# Sifting through crystals with the wurtzite structure in pursuit of a given lattice parameter c

The task is to find, among 10 crystals with the wurtzite structure, one with a lattice parameter c of 6.211 Å, give or take 0.090 Å. Candidates are calculated one by one with TPSS in VASP 6.6.1. For every candidate, the mean atomic mass is known in advance:

```
candidate,mean atomic mass (u)
ZnO,40.7
CdTe,120.0
GeC,42.3
InP,72.9
SiSn,73.4
CdSe,95.7
InAs,94.9
InSb,118.3
CuO,39.8
InN,64.4
```

For crystals with the wurtzite structure, past results indicate that the mean atomic mass and the lattice parameter c tend to rise together. A higher mean atomic mass therefore points to a larger lattice parameter c, which informs the next choice.

We start with CdSe, which gives 7.134 Å. Too high, so we turn to a lower mean atomic mass, choosing InN (64.4 u), which gives 5.766 Å. From the last two results, the linear estimate is a mean atomic mass of about 74.6 u. SiSn comes nearest among those not yet tried, with 73.4 u, and gives 7.031 Å. Joining the last two results with a straight line gives a mean atomic mass of about 67.6 u for the target, and among the remaining crystals InP (72.9 u) lies nearest. Its result is 6.880 Å. So the search stops short. Taken together with the rule that has guided it, the results so far place the wanted mean atomic mass between 64.4 u and 72.9 u, and not one of the candidates left to try lies there. Of everything calculated, InN came nearest, with 5.766 Å.